The aim is to find, among 14 crystals of two elements, one whose minimum direct gap is 6.480 eV within 0.200 eV. Candidates are done one at a time, with SCAN in GPAW. The geometries come from an earlier relaxation with PBE. For all candidates the mean atomic mass is known in advance.

```json
[
  {"candidate": "SrF2", "structure": "fluorite", "mean atomic mass (u)": 41.9},
  {"candidate": "TiO2", "structure": "C2/m", "mean atomic mass (u)": 26.6},
  {"candidate": "GeO2", "structure": "rutile", "mean atomic mass (u)": 34.9},
  {"candidate": "SiO2", "structure": "Fd-3m", "mean atomic mass (u)": 20.0},
  {"candidate": "BeSe", "structure": "wurtzite", "mean atomic mass (u)": 44.0},
  {"candidate": "SnO2", "structure": "I4_1/amd", "mean atomic mass (u)": 50.2},
  {"candidate": "MgO", "structure": "rock salt", "mean atomic mass (u)": 20.2},
  {"candidate": "SiO2", "structure": "P3_221", "mean atomic mass (u)": 20.0},
  {"candidate": "GaP", "structure": "R-3m", "mean atomic mass (u)": 50.3},
  {"candidate": "GeO2", "structure": "Pbcn", "mean atomic mass (u)": 34.9},
  {"candidate": "SiO2", "structure": "C222_1", "mean atomic mass (u)": 20.0},
  {"candidate": "Sn3N4", "structure": "I-43d", "mean atomic mass (u)": 58.9},
  {"candidate": "BP", "structure": "zinc blende", "mean atomic mass (u)": 20.9},
  {"candidate": "SiO2", "structure": "P3_121", "mean atomic mass (u)": 20.0}
]
```

For crystals of two elements, earlier results link mean atomic mass and minimum direct gap. A higher mean atomic mass usually comes with a smaller minimum direct gap. The next candidate is chosen on this basis.

The first calculation, for Sn3N4, gives 0.416 eV. Since this falls short of the target, the search moves to a lower mean atomic mass. BP has 20.9 u and gives 3.776 eV. This is below the target. A candidate with a lower mean atomic mass is needed, and SiO2 (P3_221) (20.0 u) is chosen. It gives 6.594 eV. With 6.594 eV, SiO2 (P3_221) meets the target of 6.480 eV.